The minimum direct gap of crystals that contain phosphorus and the search for a target value

The question is which of 11 crystals that contain phosphorus has a minimum direct gap within 0.100 eV of 1.009 eV. Calculations with PBEsol in VASP are made for one candidate after another. Earlier calculations provide the mean nearest-neighbour distance of the candidates. The following table summarises them.

| candidate | mean nearest-neighbour distance (Å) |
|---|---|
| Ga3InTl2P6 (P-4m2) | 2.43 |
| B7P2N5 (I-4m2) | 1.65 |
| Ta2BiPSe4O4 (Cm) | 2.12 |
| Al6SbAs2P3 (P3m1) | 2.42 |
| Pb3P2O8 (R-3m) | 1.75 |
| AlPO4 (P2_1) | 1.56 |
| Al2BP3 (Imm2) | 2.11 |
| Al2GaSbP2 (Cm) | 2.41 |
| Au4PF (P-43m) | 2.20 |
| Al2GaInAs3P (Pm) | 2.44 |
| AlGaSbP (Pmm2) | 2.46 |

For crystals that contain phosphorus, earlier results link mean nearest-neighbour distance and minimum direct gap. Those with a larger mean nearest-neighbour distance mostly have a smaller minimum direct gap. This relation guides the choice.

The search starts with Al2GaSbP2, which gives 0.701 eV.

Being below the target, this calls for a candidate with a smaller mean nearest-neighbour distance. Au4PF, at 2.20 Å, gives 0.402 eV.

The result for Au4PF runs against the expected trend. Thus the mean nearest-neighbour distance is not the only factor. A result that is too low calls for a smaller mean nearest-neighbour distance. The candidate Al2BP3 has 2.11 Å. It yields 0.970 eV.

This value is within the tolerance. The search thus ends after three runs with this crystal.